# Screening crystals of space group Cmmm for a given density

I search 16 crystals of space group Cmmm for a density of 11.4 g/cm³ ± 0.4 g/cm³, calculating one candidate after another with PBEsol in VASP. Each candidate's mean atomic mass is known in advance. The table gives it.

```
candidate   mean atomic mass (u)
HfVO4                       48.9
YGa3Ni                      71.4
HfTa7N8                     97.3
RbNb2O5                     43.9
Zr2HfPb3O9                  75.1
Ni5Ge3                      63.9
Ba2Pd5Pt5                  148.5
Al3FeNi4                    46.4
Ca3Ti2SnO9                  31.9
K2YTe2F                     73.5
NbSeO                       62.6
Ti6TaNbSi8                  49.1
Sn3PbO8                     57.6
ZnPd3                       96.2
NbVO4                       34.6
NbBiSe4                    103.0
```

Guide for the choice: in earlier results for crystals of space group Cmmm, crystals with a higher mean atomic mass have mostly had a higher density.

The search begins with HfVO4, with a density of 7.4 g/cm³.

That is too low, so I turn to a crystal with a higher mean atomic mass: HfTa7N8, at 97.3 u. It gives 15.3 g/cm³.

The linear estimate from the last two runs is a mean atomic mass near 73.4 u. The closest remaining candidate is K2YTe2F, at 73.5 u. It gives 4.0 g/cm³.

A straight line through the last two results puts the target at a mean atomic mass of about 89.1 u. Of those left, ZnPd3 comes nearest (96.2 u), and it gives 11.2 g/cm³.

It matches the target of 11.4 g/cm³, and I stop after four runs.